The task is to find one of 9 crystals of three elements whose minimum direct gap is 0.72 eV, within 0.10 eV. The minimum direct gap is obtained from calculations with mBJ in VASP, made for a single candidate at a time. It should be said that the structures were not relaxed in these calculations but had been relaxed beforehand with PBE.

The table below lists the mean atomic mass, already known, for each of the candidates.

| candidate | mean atomic mass (u) |
|---|---|
| NaLiGe2 (C2/c) | 43.8 |
| MgZn7O8 (R3m) | 38.1 |
| YSc2N3 (P-3m1) | 36.8 |
| KFeTe2 (C2/c) | 87.5 |
| ZnGeO2 (Cmc2_1) | 42.5 |
| ZnSiO3 (R-3) | 28.3 |
| Ti3SiO8 (C2/m) | 25.0 |
| AlInO3 (P6_3/mmc) | 38.0 |
| ZnCdTe2 (P3m1) | 108.2 |

Earlier results for crystals of three elements show that those with a higher mean atomic mass mostly have a smaller minimum direct gap. This guides the choice among the candidates. A first calculation, for ZnGeO2, gives 3.20 eV. Since the result exceeds the target, we turn to a higher mean atomic mass and take KFeTe2, with 87.5 u, which gives 0.79 eV. This is the crystal that was sought, and the search ends here.